## Choice of the share of Ge replaced by Zr for a wanted density in Pd4SiGe (P-6)

The share of Ge replaced by Zr is sought at which the density of Pd4SiGe (P-6) reaches 9.933 g/cm³, within 0.010 g/cm³. This is answered by calculations with PET-OMAD-S in UPET. Only the settings 0, 33.3, 66.7 and 100 % are available for runs.

A first run at 33.3 % gives 10.140 g/cm³.

This result is too high. To find the direction, a second run is needed. At 100 %, it gives 9.930 g/cm³. The target of 9.933 g/cm³ is therefore reached within the tolerance. The search stops here.